**Finding the biaxial strain in the (100) plane that gives LiSc2Ga2 (P4/mbm) a chosen strain normal to the plane**

At which biaxial strain in the (100) plane does the strain normal to the plane of LiSc2Ga2 (P4/mbm) reach 1.303 %, within 0.300 %? Calculations with PET-OMat-S in UPET answer this. Calculations are available only at -2.4, -1.2, +1.2 and +2.4 %.

The search starts at +2.4 %. This gives −3.173 %.

So far the value was too low. The search moved to −1.2 % because a crystal that is stretched in a plane usually gets thinner across it. This run gave 1.309 %.

This is close enough to the target. The search took two runs in all.